We seek the pressure at which ZnSnO2 (P4mm) has a change in volume per atom of -12.121 %. A deviation of 0.400 % is accepted. The change in volume per atom is calculated with r2SCAN+rVV10, using the unnamed code. The choice of setting is limited. A run can be made at 1.5, 3, 4.5 and 6 GPa only.

At 3 GPa, the starting point, the value is -9.194 %. This is too high. One run does not show which way to go. A second run is therefore made at 1.5 GPa. It gives -5.502 %. A straight line through the two latest results suggests about 4.2 GPa. Since 4.5 GPa is the nearest setting, we run there. It gives -12.019 %. The target of -12.121 % is thus met. The search required three runs.